The aim is to find the strain along [001] under uniaxial stress that brings the mean nearest-neighbour distance of LaCu2Sn2 (P4/nmm) to 2.7800 Å, with a tolerance of 0.0010 Å. Runs were done with PBE in VASP. The available settings are limited to 0, +1.5, +3 and +4.5 %.

The first run, at 0 %, gives 2.7721 Å. The value so far is too low. Since stretching a crystal usually moves its atoms apart, the next run uses +3 %, which gives 2.7870 Å. The linear estimate based on the last two points is about +1.6 %. Since +1.5 % is the nearest setting that can be used, it was run next and yields 2.7797 Å. With this, the tolerance is satisfied and the search was stopped.